Here we have 9 crystals of space group Pmmn. We want one whose density of states near the Fermi level is 0.26 states/eV per atom, give or take 0.01 states/eV per atom. The runs use r2SCAN+rVV10 in VASP 6.6.1, one candidate at a time. We did not relax the structures again. They had been relaxed with PBEsol before. Each candidate's mean atomic mass is known in advance. It is listed below.

| candidate | mean atomic mass (u) |
|---|---|
| NbNi3 | 67.2 |
| Nb2CN | 53.0 |
| ZrTiN2 | 41.8 |
| OsB2 | 70.6 |
| Ag3Sn | 110.6 |
| PdSi | 67.3 |
| Cu3Sn | 77.3 |
| InAu2Sb | 157.6 |
| ZrTiSi2 | 48.8 |

Earlier results for crystals of space group Pmmn show a pattern. Those with a higher mean atomic mass mostly have a lower density of states near the Fermi level. We use this to choose the next candidate.

The search begins with Nb2CN, which gives 0.40 states/eV per atom. The result is too high. A crystal with a higher mean atomic mass should help. We choose Cu3Sn, at 77.3 u, and get 0.26 states/eV per atom. So this is the crystal we were looking for.